### Which strain along [11-20] under uniaxial stress brings the transverse strain of Li2TaNbO6 (R-3) to its target value

For Li2TaNbO6 (R-3) we set out to find the strain along [11-20] under uniaxial stress at which its transverse strain reaches 0.10 %, within 0.02 %, by calculation with PBEsol in VASP. The calculations could only be carried out at -1, -0.5, +0.5 and +1 %, so the answer has to be read from these settings.

Our starting point was +1 %, where the calculation gave −0.21 %. Since a crystal that is stretched in one direction usually shrinks across it, and the value found so far was too low, the search shifted to +0.5 %, where the result was −0.11 %.

A linear estimate from the latest two points places the target at roughly −0.55 %, and the run at the nearest setting, −0.5 %, returned 0.11 %. Since this is within the tolerance, the search was complete.